The aim of this search is to find the biaxial strain in the (0001) plane at which the density of MoTeSe (P-6m2) reaches 7.841 g/cm³, within 0.030 g/cm³. Each run is an LDA calculation in VASP. No run can be made at settings other than -4.5, -3, -1.5 and 0 %.

The first run, at -1.5 %, gives 7.910 g/cm³.
The current result is too high. Since stretching a crystal usually lowers its density, the next setting is chosen on the side that corrects this, which is 0 %. It gives 7.738 g/cm³.
The search ends without a setting inside the tolerance. Between -1.5 % and 0 %, two adjacent settings, the result passes through 7.841 g/cm³, yet neither run is close enough. The nearer one is -1.5 %, giving 7.910 g/cm³, and a linear estimate puts the target at roughly -0.9 %.